A target minimum direct gap among crystals that contain zinc

This brief searches 9 crystals that contain zinc for a minimum direct gap of 3.34 eV within 0.10 eV. Candidates are calculated one by one with PBEsol+U in VASP 6.6.1. Each structure had first been relaxed with PBEsol.

Known values of mean atomic mass for all candidates are as follows.

| candidate | mean atomic mass (u) |
|---|---|
| Zn3AlInO6 (R3m) | 39.45 |
| ZnCdC2O6 (R-3) | 29.78 |
| Zn2Be2Te3S (Cm) | 70.46 |
| Mg3Zn2CdSe3S3 (P31m) | 54.10 |
| ZnCO3 (R-3c) | 25.08 |
| KZnF3 (cubic perovskite) | 32.29 |
| MgZn2CdS4 (P3m1) | 49.46 |
| ZnS (zinc blende) | 48.72 |
| Zn4Te2SeS (Amm2) | 78.47 |

For crystals that contain zinc, earlier data link a higher mean atomic mass to a smaller minimum direct gap in most cases, and this steers the selection.

First comes Zn4Te2SeS. Its minimum direct gap is 0.85 eV. The last result is too low, so a crystal with a lower mean atomic mass comes next: MgZn2CdS4, at 49.46 u. It gives 1.76 eV. The result falls short, so a lower mean atomic mass is tried: KZnF3, at 32.29 u, gives 5.58 eV. By a linear estimate, the target corresponds to a mean atomic mass of about 42.36 u. Of the remaining candidates, Zn3AlInO6 is closest at 39.45 u. Its result is 1.81 eV. Search closed without a match. On the results so far and the rule guiding the search, the wanted crystal should have a mean atomic mass between 32.29 u and 39.45 u, but none of the untried candidates falls within that range. The nearest result was that of Zn3AlInO6, at 1.81 eV.